Calculations with LDA in the unnamed code are used to determine the share of I replaced by Br at which the ionisation energy of PbI2 (single layer) equals 6.53 eV, within 0.03 eV. Calculations can be carried out at the following settings only: 0, 12.5, 50 and 100 %.

First, the calculation is carried out at 12.5 %. The result is 6.45 eV.

This is too low, and from a single run the direction of the next step cannot be known. A second run is therefore made at 50 %, giving 6.53 eV. This is within the tolerance, and the search is ended.